Search over strain along [001] under uniaxial stress for a target mean nearest-neighbour distance of Bi2SeO2 (I4/mmm)

The strain along [001] under uniaxial stress is sought at which the mean nearest-neighbour distance of Bi2SeO2 (I4/mmm) comes to 2.5360 Å, to within 0.0008 Å. Runs use PBE+D3(BJ) with CP2K. Calculations are available only at -4.5, -3, -1.5 and 0 %.

A first calculation at -4.5 % yields 2.5266 Å. So far the value is too low. It is known that stretching a crystal usually moves its atoms apart. Accordingly -3 % is tried next and yields 2.5300 Å. Drawing a straight line through the last two runs puts the target near -0.4 %. The closest available setting is 0 %, which gives 2.5378 Å. Between -3 % and 0 % lies the target. At -1.5 %, the result is 2.5338 Å. Neither -1.5 % nor 0 %, two neighbouring settings, gives a result within the tolerance, although the target of 2.5360 Å lies between them. Setting 0 % is closer, with 2.5378 Å. The target would be reached at about -0.7 % on a straight line between the two.